Tuning the volume per atom of HgPt10Si2Pb (Pmmm) by biaxial strain in the (100) plane

This search determines the biaxial strain in the (100) plane that brings the volume per atom of HgPt10Si2Pb (Pmmm) to 16.59 Å³, within 0.01 Å³. Calculations use PET-OMat-S and are performed in UPET. Runs are available only at the following settings: -1.5, -1, -0.5 and 0 %.

First run: setting -1 %, result 16.53 Å³. As stretching a crystal usually gives it more volume, a value that is too low indicates on which side to continue. The next run uses -0.5 % and yields 16.58 Å³. The result agrees with the target of 16.59 Å³ within the tolerance. The search is complete after two runs.